### Tuning of the Poisson's ratio of InS (Pnnm) by share of S replaced by Te

Sought is the share of S replaced by Te at which InS (Pnnm) has a Poisson's ratio of 0.293, within 0.003. Calculations with PBEsol in VASP are used. Results can be obtained at 0, 25, 50, 75 and 100 % and at no intermediate or additional settings.

The first run, at 75 %, gives 0.286.

Since the result is too low and one run does not show the direction, 25 % is tried next. The result is 0.249.

This moved away from the target, so the next run is made at 100 % on the other side, yielding 0.295.

The target of 0.293 is thus met within the tolerance, and the search is concluded after three runs.